Crystals of space group P4/mmm that contain molybdenum screened by density of states near the Fermi level

Among 13 crystals of space group P4/mmm that contain molybdenum, one with a density of states near the Fermi level of 0.96 states/eV per atom, within 0.02 states/eV per atom, was sought. Each candidate was calculated in turn with PBEsol in Elk. The structures used here had first been relaxed with r2SCAN.

The mean atomic mass was available for all candidates before the search and is shown in the following table.

| candidate | mean atomic mass (u) |
|---|---|
| AlCu2Mo3 | 73.7 |
| MoSiN2 | 38.0 |
| HfNbW2Mo4 | 127.9 |
| Pt2WMo | 167.5 |
| HfMoN2 | 75.6 |
| TiMoN2 | 43.0 |
| TaMoC2 | 75.2 |
| Ta5Mo3 | 149.1 |
| CuMo | 79.7 |
| HfTa2NbMo4 | 127.1 |
| ZrMoN2 | 53.8 |
| Ru2WMo | 120.5 |
| VMo7 | 90.3 |

For crystals of space group P4/mmm that contain molybdenum, earlier results indicated that the density of states near the Fermi level is mostly higher where the mean atomic mass is higher. This was used to pick candidates.

The first calculation, for TiMoN2, gave a density of states near the Fermi level of 0.60 states/eV per atom. Since the value was too low, HfTa2NbMo4 was calculated next, as its mean atomic mass of 127.1 u was higher. The result was 0.95 states/eV per atom. This was the crystal that had been looked for, and the search ended after two runs.